The goal was to find, among 10 crystals that contain molybdenum, a crystal with a maximum zone-centre phonon frequency without LO shift of 591.8 cm⁻¹, give or take 20.0 cm⁻¹. Candidates were calculated one by one with PBEsol in the unnamed code.

Previous calculations supplied the starting point, namely the volume per atom of each candidate, listed here.

```
candidate,structure,volume per atom (Å³)
TaMo7,P4/mmm,15.58
Zr3MoN4,Cmmm,11.27
PtMo,Pmma,14.88
NbMoN2,P6_3/mmc,10.22
WMo3,Fm-3m,15.42
TiCoMo,Ima2,13.72
Ba2ZnMoO6,Fm-3m,13.09
Mo2Pb3O7,I4/mmm,13.57
PtRhMo2,P4mm,14.77
TiTaAlMo,P4mm,16.05
```

The choice of candidates drew on a pattern seen earlier in crystals that contain molybdenum: where the volume per atom was larger, the maximum zone-centre phonon frequency without LO shift was mostly lower.

1. PtRhMo2 was calculated first. Its maximum zone-centre phonon frequency without LO shift came to 270.2 cm⁻¹.
2. That was too low, so the next candidate had a smaller volume per atom: Zr3MoN4, with 11.27 Å³. It gave 552.3 cm⁻¹.
3. Fitting a straight line to the two latest results gave a volume per atom of about 10.78 Å³. The nearest remaining candidate, NbMoN2 with 10.22 Å³, yielded 624.5 cm⁻¹.

That was where the search stopped. Both the earlier results and the guiding rule pointed to a volume per atom between 10.22 Å³ and 11.27 Å³, but none of the remaining candidates sat in that window. NbMoN2 had come closest, at 624.5 cm⁻¹.